Using PBE in the unnamed code, we will calculate the net spin moment per atom of 9 crystals of space group P-62m that contain phosphorus one by one until we find one at 1.268 μB, allowing a deviation of 0.030 μB.

Before we start, let's look at the volume per atom of each candidate, as found in earlier calculations.

\begin{tabular}{lr}
\hline
candidate & volume per atom (Å³) \\
\hline
Co2NiRhP2 & 11.67 \\
Mn2P & 11.56 \\
Mn3Co3AsP2 & 11.87 \\
Mn3Ni3AsP2 & 12.06 \\
MnNiP & 11.42 \\
FeCo2MoP2 & 11.56 \\
Mn3Ru3AsP2 & 13.91 \\
Mn3Cu3AsP2 & 13.26 \\
Mn3Pd3AsP2 & 14.98 \\
\hline
\end{tabular}

For crystals of space group P-62m that contain phosphorus, earlier results show a common pattern: when the volume per atom is larger, the net spin moment per atom is mostly larger as well. Let's use that to pick candidates.

As a first try, Mn2P gives 1.155 μB. This is too low, so a crystal with a larger volume per atom is taken next: Mn3Co3AsP2, with 11.87 Å³. It gives 1.024 μB. This time the rule of thumb did not hold: Mn3Co3AsP2 took us further from the target. Clearly the volume per atom is not the only factor, so we go on. Because the result is too low, we choose Mn3Cu3AsP2, whose volume per atom of 13.26 Å³ is larger. Its result is 1.012 μB. Contrary to expectation, Mn3Cu3AsP2 moved the result away from the target. The volume per atom alone does not decide the outcome, and the search goes on. Because the result is too low, we choose Mn3Ru3AsP2, whose volume per atom of 13.91 Å³ is larger. Its result is 1.253 μB. Here we have found the crystal we wanted, after four runs.